Goal: among 12 crystals of space group Cm, one with an effective electron mass of 0.458 mₑ, within 0.020 mₑ. The effective electron mass is calculated per candidate with PBE in VASP.

The following table gives the band gap of the candidates, taken from earlier calculations.

```
candidate	band gap (eV)
La2LuY3O9	3.6
Y2GeSnO7	3.3
Al6Ga2P7N	0.6
Sn4Se5S3	0.4
BaZr2PbO6	3.4
Mg2CdHgTe4	0.9
Al3Ga2SbAs2P2	0.8
YSc4Al2InN8	2.2
Sc4Al2InN7	1.0
BaSr3I4O2	3.3
HfGeSn2P4	0.5
Al3Ga2Sb3As2	0.3
```

For crystals of space group Cm, earlier results link a larger band gap to a larger effective electron mass in most cases. The choice of candidates follows this rule.

For Al6Ga2P7N, the first candidate, the calculation gives 0.189 mₑ. The result falls short of the target. We pick a crystal with a larger band gap, Sc4Al2InN7 at 1.0 eV, and obtain 0.472 mₑ. The result matches the target of 0.458 mₑ, so this is the crystal sought. The search ends after two runs.